From 10 crystals of space group F-43m, a crystal is to be identified whose elastic constant C12 is 52 GPa, within 3 GPa. The elastic constant C12 is obtained one candidate at a time from AM05 calculations in SIESTA 5.4.2.

For each candidate, the volume per atom has already been calculated. The values are as follows.

```
candidate  volume per atom (Å³)
Al5AuS8                   18.49
LiAl5S8                   18.01
RbIO4                     25.30
CsLiCrO4                  19.20
SiGeO4                    19.37
CsLiMoO4                  21.43
SiCO4                     13.61
CsLiWO4                   21.51
ReTeS                     21.26
TiSiO4                    20.71
```

The choice is guided by earlier results for crystals of space group F-43m: where the volume per atom is larger, the elastic constant C12 mostly takes a smaller value.

The search begins with TiSiO4. Its elastic constant C12 is calculated to be 104 GPa. Since the value is too high, a candidate with a larger volume per atom is chosen, namely RbIO4 (25.30 Å³). The calculation gives 8 GPa. The result lies below the target. The next choice is therefore CsLiWO4, whose volume per atom of 21.51 Å³ is smaller. Its result is 36 GPa. To raise the result, the search moves to a smaller volume per atom: ReTeS, with 21.26 Å³, gives 50 GPa. The result matches the target of 52 GPa within the tolerance, so this crystal is the one looked for, found after four runs.